# Crystals that contain oxygen: locating a target shear modulus

The task is to find a crystal with a shear modulus of 40.54 GPa, within 3.00 GPa, among 10 crystals that contain oxygen. The shear modulus of each candidate is computed separately with LDA in CP2K. For each candidate, the formation energy from earlier calculations is:

```
candidate,structure,formation energy (eV/atom)
CuO,wurtzite,-0.60
Bi2SeO2,I4/mmm,-0.98
Mg2TiSiO6,R3,-3.10
ScSbO4,I4_1/amd,-2.25
SnSiO4,F-43m,-2.11
Ca3ZnO4,R-3m,-2.81
PbTiO3,P4mm,-2.59
ZnO,wurtzite,-1.64
In2BrClO2,Pmm2,-1.59
MgTiO3,R-3,-3.24
```

Earlier results for crystals that contain oxygen show that those with a higher formation energy mostly have a lower shear modulus. This guides the choice of the next candidate.

1. We begin with Bi2SeO2 and obtain 35.10 GPa.
2. This is too low, so a crystal with a lower formation energy is tried next: In2BrClO2, whose formation energy is -1.59 eV/atom. It gives 23.51 GPa.
3. This departs from the rule of thumb, since the result for In2BrClO2 moved away from the target. The formation energy is not all that counts. The search continues. Since the value falls short of the target, the search moves to a lower formation energy and takes ScSbO4 (-2.25 eV/atom). Its result is 41.02 GPa.

The search therefore ends with this crystal.